To find the biaxial strain in the (10-10) plane that brings the density of Mo2C (CdI2 type) to 9.307 g/cm³ (within 0.020 g/cm³), a series of WC calculations was run in SIESTA 5.4.2. Only the following settings can be checked: -1.5, -0.75, 0, +0.75 and +1.5 %.

First, at 0 %: 9.126 g/cm³.

At this stage the value is too low. Given that stretching a crystal usually lowers its density, -1.5 % is the setting to try. It returns 9.302 g/cm³. The result meets the target (9.307 g/cm³) within tolerance. Search complete.